### Zr2N2O (I4/mmm): setting the minimum direct gap by adjusting the biaxial strain in the (100) plane

The question was at which biaxial strain in the (100) plane the minimum direct gap of Zr2N2O (I4/mmm) reaches 3.08 eV, to within 0.01 eV. I've tried to answer it with HSE06 calculations in VASP 6.6.1. These calculations start from structures relaxed earlier with PBEsol. We can run at 0, +1, +2 and +3 %, but not at anything in between or beyond those.

I started at +1 %, which gave 3.04 eV.

Since the result is below the target and one run says nothing about the direction, I ran a second calculation at +3 %, which came to 2.97 eV.

A straight line through the last two runs reaches the target at about -0.1 %. The nearest available setting is 0 %, which gave 3.08 eV.

That falls within the tolerance, so no further runs were needed.